# Searching crystals that contain iodine for a target band gap

The question here is which of 14 crystals that contain iodine has a band gap of 2.522 eV, within 0.100 eV. We calculate the band gap one candidate at a time, with PBE+D3(BJ) in GPAW 26.7.0. Earlier calculations give the volume per atom of all candidates, collected in the following table.

| candidate | structure | volume per atom (Å³) |
|---|---|---|
| VBi2SbI2 | P-6m2 | 28.500 |
| SbSI | Pnma | 28.767 |
| TaMoI2N2 | P-6m2 | 16.955 |
| HfSnP2I2 | Pm | 27.695 |
| Ga2Te2ICl | P2/m | 31.187 |
| CdI2 | P6_3mc | 35.401 |
| MgCdI2Br2 | Pmm2 | 35.750 |
| BiSbI6 | R3 | 41.283 |
| YI3 | C2/m | 41.675 |
| CrI2 | Cmc2_1 | 31.361 |
| CaMg2I6 | C2/m | 35.443 |
| ZnHgPI | P3m1 | 27.344 |
| CdHgI4 | P-4m2 | 40.359 |
| LiICl2 | R-3m | 31.011 |

Among crystals that contain iodine, a larger volume per atom has mostly gone with a larger band gap in earlier results, and the search uses this to choose candidates.

1. For CrI2, the first candidate, we get 0.000 eV.
2. We need to go up, so we try BiSbI6, whose volume per atom of 41.283 Å³ is larger. The calculation gives 2.134 eV.
3. Below target. Going to a larger volume per atom, we calculate YI3 (41.675 Å³) and get 2.499 eV.

This is the crystal we were looking for, and the search ends here.